Among 9 crystals of space group P-4m2, I looked for one with a degree of spin polarisation near the Fermi level of 61.66 %, within 2.00 %. I calculated the degree of spin polarisation near the Fermi level with WC in FLEUR MaX-R8.1, one candidate at a time. All structures come from an earlier relaxation with PBEsol, and I used them as they were. I already had the mean atomic mass of each candidate. The list follows.

| candidate | mean atomic mass (u) |
|---|---|
| Co4Ni3Cu | 59.42 |
| V2Cu3Ir3 | 108.65 |
| Li2CrSe2 | 44.76 |
| MnCo3Ni3Pt | 75.36 |
| NbCo3Cu3Os | 81.32 |
| NbFeCo3Cu3 | 64.52 |
| Co3Ni3CuPt | 76.44 |
| Co3Ni3PtW | 91.47 |
| Mn3Co3Sn2 | 72.38 |

For crystals of space group P-4m2, the earlier data suggest a pattern: the mean atomic mass and the degree of spin polarisation near the Fermi level mostly move in opposite directions. So when I needed a lower degree of spin polarisation near the Fermi level, I looked at candidates with a higher mean atomic mass.

1. The first candidate was Li2CrSe2. Its degree of spin polarisation near the Fermi level came out as 100.00 %.
2. Too high. I picked Mn3Co3Sn2 next, with a higher mean atomic mass of 72.38 u, and obtained 51.10 %.
3. From a linear estimate through the last two results, the target lies near a mean atomic mass of 66.42 u. The closest remaining candidate is NbFeCo3Cu3, at 64.52 u. It gave 62.27 %.

This crystal is the one I was looking for, so the search ends here.